The task is to find, among 11 crystals that contain molybdenum, one whose density is 4.204 g/cm³ within 0.200 g/cm³. Calculations use PBE in VASP, one crystal at a time. The candidates and their known mean atomic masses:

| candidate | structure | mean atomic mass (u) |
|---|---|---|
| AuMo | CsCl type | 146 |
| Al2Mo | P4/mmm | 50 |
| CoCu2Mo | Amm2 | 70 |
| HfMoN2 | P4/nmm | 76 |
| NbMoSi4 | Cmme | 50 |
| CrMoCN | R3m | 43 |
| FeMo | P4/mmm | 76 |
| TiCo4Mo | P-6m2 | 63 |
| AlMo3 | P4/mmm | 79 |
| AlMo4P2C | P-3m1 | 61 |
| Zr2TiMoSi4 | Pm | 55 |

Earlier results for crystals that contain molybdenum show that those with a higher mean atomic mass mostly have a higher density. This guides the choice here.

The first candidate is AlMo3. Its density comes out at 8.393 g/cm³.

That is too high, so a crystal with a lower mean atomic mass is next: Al2Mo, at 50 u. It gives 4.324 g/cm³.

The match to 4.204 g/cm³ identifies this crystal as the one sought. Two runs were made in all.